**Screening of crystals of space group P3m1 for a specified maximum zone-centre phonon frequency without LO shift**

Among 12 crystals of space group P3m1, a crystal with a maximum zone-centre phonon frequency without LO shift of 256.49 cm⁻¹, within 20.00 cm⁻¹, was sought by calculating the maximum zone-centre phonon frequency without LO shift of one candidate after another with PET-OMAD-S in UPET.

For each candidate, the mean nearest-neighbour distance had already been calculated. These values are as follows.

| candidate | mean nearest-neighbour distance (Å) |
|---|---|
| Ga2InBi3N6 | 2.1226 |
| Si2Ge2PbC | 2.2740 |
| CaZn3S4 | 2.3561 |
| AlInBi2 | 2.7963 |
| Y2AlInN4 | 2.0839 |
| GaIn2Sb2P | 2.6067 |
| AlGa2BN4 | 1.7837 |
| InBSbN | 1.8874 |
| Ba2NiPtS6 | 2.4905 |
| Ga2In4Sb5P | 2.6629 |
| Al6SbAs2P3 | 2.4142 |
| Ga2AsP | 2.3817 |

In earlier results for crystals of space group P3m1, the maximum zone-centre phonon frequency without LO shift mostly falls as the mean nearest-neighbour distance rises, and this relation guided which candidate came next. The initial candidate, Ga2InBi3N6, has a calculated maximum zone-centre phonon frequency without LO shift of 614.22 cm⁻¹. The result lies above the target, and the search moves to a larger mean nearest-neighbour distance. For Ba2NiPtS6 (2.4905 Å) the calculation yields 344.01 cm⁻¹. The straight line connecting the two most recent results reaches the target at a mean nearest-neighbour distance of about 2.6097 Å, so GaIn2Sb2P, with 2.6067 Å, is calculated next. It gives 301.02 cm⁻¹. According to a linear estimate, the target corresponds to a mean nearest-neighbour distance of about 2.7271 Å. The candidate closest to this among those left is Ga2In4Sb5P (2.6629 Å), with a result of 319.06 cm⁻¹. Against the general tendency, Ga2In4Sb5P lies further from the target, indicating that other factors besides the mean nearest-neighbour distance play a part. Since the value exceeds the target, the next candidate is AlInBi2, whose mean nearest-neighbour distance is larger at 2.7963 Å. Its result is 258.51 cm⁻¹. This crystal is therefore the one that was sought, and the search ended there.